Calculations with optB88-vdW in VASP 6.6.1 are used to find the pressure at which Re (hcp) attains a lattice parameter a of 2.7692 Å, to within 0.0010 Å. Calculations are available only at the settings 0, 2.5, 5, 7.5 and 10 GPa.

At 0 GPa, the initial run gives 2.7819 Å. It is known that pressure usually shortens the lattice parameters. As the result so far is too high, the search moves to 2.5 GPa, where the value is 2.7756 Å.

A straight line through the last two runs reaches the target at about 5.0 GPa. The nearest available setting is 5 GPa, which gives 2.7696 Å. This satisfies the tolerance, which concludes the search.